For CdGeP2 (I-42d), the biaxial strain in the (110) plane that gives an extinction coefficient at 589 nm of 1.815 within 0.010 is determined with PBEsol, using VASP 6.6.1. The available settings are limited to 0, +0.8, +1.6 and +2.4 %.

A first run is made at 0 % and gives 1.597. The first run was made at one end of the available settings, and its value was too low. Only settings on one side remain, so +0.8 % was run next. It gave 1.674. By linear estimate, the target should be reached at about +2.26 %. The next run is therefore made at +2.4 %, which gives 1.810. The tolerance is met, and the search is concluded after three runs.